Question: which biaxial strain in the (001) plane gives HfTi2NbSi8 (Amm2) a volume per atom of 15.74 Å³, within 0.04 Å³? It is answered by runs with SevenNet-l3i5 in SevenNet 0.13.0. Results can be obtained for 0, +1.5, +3 and +4.5 %, and for no other settings.

Starting at 0 %, the result is 15.04 Å³. Next step: +3 %, chosen because the value is too low and stretching a crystal usually gives it more volume. This run gives 15.49 Å³. Next comes +4.5 %, the available setting nearest to +4.7 %, where a straight line through the last two runs reaches the target. It gives 15.75 Å³. This meets the target: +4.5 % gives 15.75 Å³, after three runs.